Screening crystals of space group I-42m for a target band gap

Which of 13 crystals of space group I-42m has a band gap of 2.188 eV, within 0.200 eV? Calculations with HSE06@PBE in GPAW 26.7.0 are run for one candidate at a time. The crystal structures were relaxed beforehand with PBE. The mean atomic mass of each candidate needs no new calculation. It is given in the table below.

```
candidate,mean atomic mass (u)
Zr3GeO8,40
MgZn3O4,36
LaLuAl2O6,46
Li3PSe4,46
Zr2GeSnO8,42
BaZrAl2O6,38
Zr3HfSe8,90
GaHgSe2,107
KAg2PS4,52
YAl2BiO6,45
RbZr2InO6,48
SrZr2PbO6,57
K3NbO8,28
```

Among crystals of space group I-42m, a higher mean atomic mass mostly goes with a smaller value of the band gap, according to earlier results. The search uses this relation.

1. The search starts with Zr3GeO8, which gives 6.022 eV.
2. Since the result is too high, a candidate with a higher mean atomic mass is chosen. GaHgSe2 has a mean atomic mass of 107 u and gives 0.575 eV.
3. Fitting a straight line through the last two results points to a mean atomic mass of about 87 u. Zr3HfSe8 is the closest candidate left, at 90 u, and gives 1.536 eV.
4. Too low a value calls for a lower mean atomic mass. The candidate KAg2PS4, with 52 u, is calculated next and gives 2.319 eV.

It meets the target of 2.188 eV within the tolerance. The search ends after four runs.